The task is to find, among 9 crystals that contain germanium, one with a formation energy of −0.2727 eV/atom to within 0.0600 eV/atom. I run PBE in VASP for one candidate after another. The table gives the mean nearest-neighbour distance of each candidate, taken from earlier calculations.

| candidate | mean nearest-neighbour distance (Å) |
|---|---|
| Ge2BiSbSe5 (Cm) | 2.64 |
| GeSnO4 (C2) | 1.83 |
| FeNiSiGe (P2_1) | 2.34 |
| NaLaAl2Ge2 (Pmm2) | 2.74 |
| In2Ge2O7 (C2/m) | 1.84 |
| Ge2SiN4 (P2_1/m) | 1.79 |
| Ge3Sn3N8 (R-3m) | 2.00 |
| Pd5GePb (R3m) | 2.58 |
| GeO2 (C222_1) | 1.75 |

Earlier results for crystals that contain germanium show that those with a larger mean nearest-neighbour distance mostly have a higher formation energy. I use this to choose the next candidate.

First I calculate Ge2SiN4 and get −0.3845 eV/atom.

Since this falls short, the next candidate should have a larger mean nearest-neighbour distance. I choose In2Ge2O7, at 1.84 Å, and get −1.6226 eV/atom.

The rule of thumb fails for In2Ge2O7: its result is further from the target. So the mean nearest-neighbour distance does not settle it, and I keep searching. Since the value was too low, Ge2BiSbSe5 was calculated next, as its mean nearest-neighbour distance of 2.64 Å was larger. The result was −0.2455 eV/atom.

This is the crystal I was looking for, so the search ends here.